Selection by change in volume per atom among silver-doped crystals

PBEsol calculations in VASP 6.6.1 are used to identify, among 12 silver-doped crystals, a crystal whose change in volume per atom equals -0.9 % within 0.1 %. One candidate is calculated at a time. The following table lists the candidates together with their distance to the site's neighbours, taken from earlier calculations.

| candidate | crystal structure | defect | mean distance to neighbours (Å) |
|---|---|---|---|
| Hf2PtIrSi2 | Pmc2_1 | Ag-doped, cell of 24 atoms | 2.528 |
| TiAl3Cu | P3m1 | Ag-doped, cell of 30 atoms | 2.735 |
| AlCu | R-3m | Ag-doped, cell of 32 atoms | 2.729 |
| MnB2 | P6/mmm | Ag-doped, cell of 24 atoms | 2.354 |
| Mg2Al5 | I4/mmm | Ag-doped, cell of 35 atoms | 2.917 |
| MgPbSe2 | R-3m | Ag-doped, cell of 28 atoms | 2.808 |
| MgSiN2 | Pna2_1 | Ag-doped, cell of 32 atoms | 2.234 |
| PdIr2W | P-6m2 | Ag-doped, +0.75% biaxial strain in the (0001) plane, cell of 36 atoms | 2.803 |
| NaI | rock salt | Ag-doped, cell of 32 atoms | 3.066 |
| CdTe | zinc blende | Ag-doped, cell of 32 atoms | 2.731 |
| Cd2HgTe3 | P3m1 | Ag-doped, cell of 24 atoms | 2.725 |
| MgNi | CsCl type | Ag-doped, cell of 32 atoms | 2.692 |

Earlier results for silver-doped crystals show that a larger distance to the site's neighbours mostly goes with a smaller change in volume per atom, and this trend is used to guide the choice of candidates.

Ag-doped AlCu is calculated first and gives 1.3 %.

As the result is too high, Ag-doped Mg2Al5 is calculated next, its distance to the site's neighbours of 2.917 Å being larger. It yields -0.9 %.

The target of -0.9 % is thus met by this crystal, and no further candidates were examined.